Calculations with PBEsol in VASP were used to determine the share of Si replaced by Hf at which SiO2 (rutile) attains a Young's modulus of 277.5 GPa, within 1.0 GPa. Only the settings 0, 25, 75 and 100 % are accessible in the present set of runs.

We started at 0 %, which gives 511.2 GPa.

25 % was tried next, because the first run, made at the end of the range of settings, gave a value that was too high and left candidates on one side only. It gave 374.3 GPa.

That step was correct in direction but too short. At 75 %, further on, the result is 281.2 GPa.

Continuing beyond the previous setting to 100 % gives 275.2 GPa.

Neither 75 % nor 100 %, which are neighbouring settings, gives a result within the tolerance, although the target of 277.5 GPa lies between their values. The closest result is that of 100 %, namely 275.2 GPa. A linear estimate between the two points gives about 90 %.